Which of 13 crystals that contain antimony reaches a density of 6.33 g/cm³, to within 0.30 g/cm³? Candidates are calculated in turn with PBEsol in the unnamed plane-wave code. Each candidate comes with a known mean atomic mass, listed here.

| candidate | structure | mean atomic mass (u) |
|---|---|---|
| SbSe2 | P6_3/mmc | 93 |
| Mg3BiSb | Cm | 81 |
| TaSb | WC type | 151 |
| Mg2SbCl | R-3m | 51 |
| Sr3SbN | Pm-3m | 80 |
| NdSb | rock salt | 133 |
| In2Sb | P6_3/mmc | 117 |
| AuSb2 | Pa-3 | 147 |
| HgSb2O6 | P-31m | 60 |
| PtSb | NiAs type | 158 |
| GaSb | CsCl type | 96 |
| HgSb | zinc blende | 161 |
| LaSb | rock salt | 130 |

Earlier results show a trend among crystals that contain antimony: the mean atomic mass and the density mostly rise together, so a higher mean atomic mass points to a higher density. The candidates are chosen accordingly.

First, HgSb is calculated, giving a density of 8.16 g/cm³.

The next candidate, NdSb, has a lower mean atomic mass of 133 u, chosen because the last result was too high. Its result is 7.05 g/cm³.

The last two results, taken along a straight line, suggest a mean atomic mass of roughly 115 u. Among the candidates left, In2Sb with 117 u is the closest match and gives 7.41 g/cm³.

With In2Sb, the result moved the wrong way, a sign that the mean atomic mass does not determine everything. The search proceeds nonetheless. Since the result exceeds the target, the next choice is GaSb, whose mean atomic mass of 96 u is lower. It yields 7.21 g/cm³.

Since the result exceeds the target, the next choice is Mg3BiSb, whose mean atomic mass of 81 u is lower. It yields 5.03 g/cm³.

Following a straight line through the two latest results, the target lies at a mean atomic mass near 90 u, so SbSe2 (93 u), the nearest remaining candidate, is tried and gives 6.27 g/cm³.

This crystal is the one sought, which ends the search after six runs.